Using PBEsol in GPAW, the elastic constant C44 is calculated for one candidate after another, in order to find which of 8 crystals of space group I4mm reaches 79 GPa within 4 GPa. Earlier calculations provide the formation energy for every candidate, as shown below.

```
candidate,formation energy (eV/atom)
YVAl6,-0.28
BaSrTiO4,-3.08
SrPdGe3,-0.61
WSiGe,-0.22
ZrIrSi3,-0.59
ZrHfZn,-0.18
AlNiCu,-0.35
Ca4SbAsO,-1.71
```

The choice is guided by earlier results for crystals of space group I4mm: where the formation energy is higher, the elastic constant C44 is mostly higher as well.

The search begins with WSiGe. Its elastic constant C44 is calculated to be 178 GPa. To lower the result, the search moves to a lower formation energy: Ca4SbAsO, with −1.71 eV/atom, gives 33 GPa. As the value falls short of the target, the next candidate should have a higher formation energy. This is SrPdGe3, at −0.61 eV/atom, which gives 39 GPa. To raise the result, the search moves to a higher formation energy: YVAl6, with −0.28 eV/atom, gives 78 GPa. This lies within the tolerance, and the crystal is accordingly the one sought.